### Target volume per atom for NaAuTe4 (P2/c): search over pressure

Goal: a volume per atom of 30.293 Å³ for NaAuTe4 (P2/c), within 0.400 Å³, by varying the pressure. All runs use PBE in VASP 6.6.1. Runs are possible only at 0, 2, 4 and 8 GPa.

The search starts at 8 GPa with a result of 26.289 Å³. The current value is too low. Since pressure lowers the volume per atom, the next run uses 4 GPa, which gives 28.667 Å³.

From a straight line through the last two results, the target lies near 1.3 GPa. At 2 GPa, the closest available setting, the result is 30.573 Å³. This is within the tolerance, so the search ends.